# Target minimum direct gap within a set of crystals of two elements

This report tracks a search among 13 crystals of two elements for a minimum direct gap of 9.3 eV within 0.2 eV, using r2SCANh in VASP, one candidate per run. Structures come from an earlier relaxation with PBEsol. The mean atomic mass of each candidate is already known:

```
candidate           mean atomic mass (u)
InP (zinc blende)                   72.9
InSb (wurtzite)                    118.3
HfO2 (Pbcn)                         70.2
CaF2 (fluorite)                     26.0
AlSb (wurtzite)                     74.4
CaBr2 (fluorite)                    66.6
Na2S3 (Cmc2_1)                      28.4
RbI (CsCl type)                    106.2
GeO2 (P3_221)                       34.9
SrS (rock salt)                     59.8
Nb2O5 (Pmmn)                        38.0
InSb (zinc blende)                 118.3
BaS (rock salt)                     84.7
```

Among crystals of two elements, a higher mean atomic mass has mostly gone with a smaller minimum direct gap in earlier results, and the choice follows this.

Run 1, SrS: 3.9 eV.

This is too low, so next is a crystal with a lower mean atomic mass: CaF2, with 26.0 u. It gives 9.3 eV.

The calculation for CaF2 gives 9.3 eV, meeting the target. The search ends after two runs.